Out of 14 crystals of space group Fm-3m, we wanted the one whose net spin moment per atom is 0.868 μB, give or take 0.030 μB. Each candidate was calculated in turn with PBE, using VASP.

The table below lists the density of states near the Fermi level for each candidate, as known from earlier calculations.

```
candidate	DOS within 0.2 eV of the Fermi level (states/eV per atom)
NbFe3	0.54
FeCu2H6	0.50
Ag3Mo	1.24
NaLaRu2O6	0.53
Mn6CoIrN2	1.25
Ba2CaOsO6	0.48
Rb2MoCl6	0.69
K2MnAgF6	0.22
FeNi6Pt	1.18
Ba2RuSnO6	0.49
KCa2OsO6	0.47
Ba2NaRuO6	0.51
FeCu3	0.58
Ba2TiRuO6	0.25
```

A helpful pattern from earlier work on crystals of space group Fm-3m is that those with a higher density of states near the Fermi level mostly have a larger net spin moment per atom. We can use that to decide which candidate to try.

The search begins with Ba2RuSnO6. Its net spin moment per atom is 0.220 μB.

The result is below the target. I therefore moved to a crystal with a higher density of states near the Fermi level, namely FeNi6Pt (1.18 states/eV per atom), which gives 0.886 μB.

This crystal is the answer, since its result is within the tolerance of the target.